Search over biaxial strain in the (0001) plane for VMo3Te8 (P-6m2): the strain normal to the plane should come to -1.037 % within 0.200 %. Calculations: rev-vdW-DF2, VASP 6.6.1. Only the settings -3, -1.5, +1.5 and +3 % are open for runs.

Starting at -3 %, the result is 2.111 %. Current value: too high. It is known that a crystal that is stretched in a plane usually gets thinner across it. This points to -1.5 % as the next setting, and it gives 0.940 %.

From a linear estimate, the target lies at about +1.0 %. Running the nearest setting, +1.5 %: -1.173 %. This is within the tolerance, so the search ends.